Search over strain along [0001] under uniaxial stress for a target birefringence of SiC (P6_3mc)

The aim was to find the strain along [0001] under uniaxial stress at which the birefringence of SiC (P6_3mc) reached 0.055, within 0.003. Each run was a PBE calculation in the unnamed plane-wave code. The settings open to the runs were limited to 0, +1, +2 and +3 %.

At +2 %, the first result was 0.088. Since the result was too high and a single run did not show the direction, +1 % was tried next. The value there was 0.071. A linear estimate from the last two runs put the target at about +0.1 %, so the next run was at 0 %, the closest setting available. It gave 0.056. This met the target within the tolerance. In all, three runs were made.

The table below gives the full list of runs described above, ordered as they were made.

| strain (%) | birefringence, extraordinary less ordinary index |
|---|---|
| 2 | 0.088 |
| 1 | 0.071 |
| 0 | 0.056 |